Choice of thickness of a film with (001) faces for a target minimum direct gap in YN (rock salt)

The question is which thickness of a film with (001) faces gives YN (rock salt) a minimum direct gap of 0.372 eV, allowing a deviation of 0.009 eV. I answer it with Quantum ESPRESSO, at the PW91 level. Before these calculations I relaxed the crystal structures with a different method, r2SCAN. For this question I am restricted to runs at 7.4, 12.3, 17.2 and 22.1 Å.

The run at 12.3 Å comes first and gives 0.250 eV. The value is below the target. A single run does not tell me the direction, so I try 7.4 Å next and get 0.370 eV. This is within the tolerance, so I stop here.